The question is which of 11 crystals of four elements has a Debye temperature of 562 K, to within 20 K. Candidates are calculated one after the other with PBEsol in the unnamed plane-wave code.

For each candidate, earlier calculations provide the mean nearest-neighbour distance. They are summarised below.

```
candidate	structure	mean nearest-neighbour distance (Å)
ZnCd3HgS5	Cm	2.444
Sc3Ga2InN6	C2/m	2.168
SrBiSbO6	P312	2.080
Ag2SnSeS2	Cmc2_1	2.459
Ta2NbCN2	P3m1	2.210
TiNi4SiO8	F-43m	1.823
CdAg2GeSe4	I-42m	2.479
Ca2MgHg3O6	C2/m	2.040
Sc2GeSnO7	Cm	1.878
TiTaSiC3	Imm2	2.074
GaIn2As2P	I-4m2	2.512
```

For crystals of four elements, the Debye temperature has mostly decreased as the mean nearest-neighbour distance increased in earlier results. The choice of the next candidate follows this pattern. SrBiSbO6 is calculated first. The result is 344 K. The target lies above this value. The next crystal should have a smaller mean nearest-neighbour distance, and Sc2GeSnO7, at 1.878 Å, is chosen. Its result is 448 K. The value falls short of the target, so the search moves to a smaller mean nearest-neighbour distance. The next candidate, TiNi4SiO8, has 1.823 Å. It yields 560 K. This crystal is therefore the one sought, and the search ends.